# The strain along [11-20] under uniaxial stress at which MoSeS (R3m) reaches a desired density

This search asks which strain along [11-20] under uniaxial stress gives MoSeS (R3m) a density of 6.069 g/cm³, to within 0.007 g/cm³. Each step is a MACE-MPA-0+D3(BJ) calculation in MACE. Each candidate setting must come from this list: -2, -1, 0, +1 and +2 %.

A first calculation at 0 % yields 6.143 g/cm³. So far the result is too high, and physics points the way: stretching a crystal usually lowers its density. The search therefore tries +2 % and obtains 6.073 g/cm³. The value falls inside the tolerance around the target, which ends the search after two runs.